## Searching among crystals of space group R-3m for a chosen maximum zone-centre phonon frequency without LO shift

We look for a crystal with a maximum zone-centre phonon frequency without LO shift of 685 cm⁻¹, within 20 cm⁻¹, among 10 crystals of space group R-3m, calculating one candidate after another with r2SCAN+D3(BJ)-ATM in the unnamed code. Earlier calculations already give the volume per atom of each candidate, as the table below shows.

\begin{tabular}{lr}
\hline
candidate & volume per atom (Å³) \\
\hline
YCuO2 & 15.2 \\
AlGaCu2O4 & 10.3 \\
YAgO2 & 16.4 \\
BaSrTe2 & 40.1 \\
CdCl2 & 25.0 \\
Ba2CuO2F & 21.2 \\
YAuO2 & 16.4 \\
GaCuO2 & 10.8 \\
CaCl2 & 27.5 \\
AlGaAu2O4 & 11.5 \\
\hline
\end{tabular}

The choice is guided by what earlier results show for crystals of space group R-3m: those with a larger volume per atom mostly have a lower maximum zone-centre phonon frequency without LO shift.

First up is CaCl2: its maximum zone-centre phonon frequency without LO shift comes out at 237 cm⁻¹. That is too low, so the next candidate should have a smaller volume per atom: GaCuO2, with 10.8 Å³. It gives 732 cm⁻¹. Joining the last two results with a straight line gives a volume per atom of about 12.4 Å³ for the target, and among the remaining crystals AlGaAu2O4 (11.5 Å³) lies nearest. Its result is 741 cm⁻¹. The result for AlGaAu2O4 is further from the target than before, against the rule of thumb, which means the volume per atom does not tell the whole story. The search goes on regardless. Since the value is above the target, a crystal with a larger volume per atom comes next. YCuO2, whose volume per atom is 15.2 Å³, yields 685 cm⁻¹. That settles it: this is the crystal that meets the target of 685 cm⁻¹.